### Identifying a crystal among crystals of four elements with a required effective electron mass

Among 12 crystals of four elements, a crystal with an effective electron mass of 1.34 mₑ, within 0.05 mₑ, is sought. The candidates are calculated individually with PBEsol in VASP. Earlier calculations provide the minimum direct gap for every candidate, as given in the following table.

<table>
<tr><th>candidate</th><th>minimum direct gap (eV)</th></tr>
<tr><td>Li2ScInO4 (P-3m1)</td><td>2.374</td></tr>
<tr><td>ZnCdHgS3 (Imm2)</td><td>0.597</td></tr>
<tr><td>AlAg2BSe4 (I-4)</td><td>1.282</td></tr>
<tr><td>CuCSN (R3m)</td><td>2.418</td></tr>
<tr><td>YAlIn2N4 (Cmmm)</td><td>0.477</td></tr>
<tr><td>TaNbAl2S8 (C2)</td><td>1.472</td></tr>
<tr><td>Mg2AlCuS4 (I-42m)</td><td>2.072</td></tr>
<tr><td>MgZnCd3Te5 (Cm)</td><td>1.010</td></tr>
<tr><td>ZrNbNO3 (P2_1)</td><td>2.609</td></tr>
<tr><td>KAlSiO4 (P31c)</td><td>4.524</td></tr>
<tr><td>MgCd3Te2Se2 (P3m1)</td><td>0.479</td></tr>
<tr><td>GaIn4BN6 (Cm)</td><td>0.616</td></tr>
</table>

The selection is guided by a trend seen in earlier results for crystals of four elements: those with a larger minimum direct gap tend to have a larger effective electron mass.

The search starts with ZrNbNO3, and the result is 2.41 mₑ. Since the value exceeds the target, the next candidate has a smaller minimum direct gap. This is GaIn4BN6 (0.616 eV), which yields 0.09 mₑ. A straight line through the last two results puts the target at a minimum direct gap of about 1.690 eV. Of the remaining candidates, TaNbAl2S8 comes closest (1.472 eV), and it gives 0.74 mₑ. Drawing a straight line through the last two points gives a minimum direct gap of approximately 2.262 eV. Among the candidates not yet calculated, Li2ScInO4 (2.374 eV) is nearest, and it gives 0.40 mₑ. For Li2ScInO4, the result departs from the target despite the trend, which indicates that factors other than minimum direct gap play a part. The search goes on. Being too low, the last result points to a larger minimum direct gap. CuCSN, with 2.418 eV, is calculated next and gives 1.37 mₑ. Since the value is sufficiently close to the target of 1.34 mₑ, this is the crystal that was being looked for. The search required five runs.